Search for the biaxial strain in the (001) plane that brings the strain normal to the plane of Ga2O3 (C2/m) to 1.359 %, within 0.100 %. The values are calculated with PET-OMAD-S+D3(BJ) in UPET. The set of possible settings is fixed. It consists of -2, -1, +1 and +2 %.

The first run is at +1 %. It gives -0.670 %. Because a crystal that is stretched in a plane usually gets thinner across it and the current value is too low, the next setting to try is -2 %. This yields 1.415 %. The result is close enough to the target 1.359 %. No further run is needed. For exactly 1.359 %, interpolation gives about -1.92 %.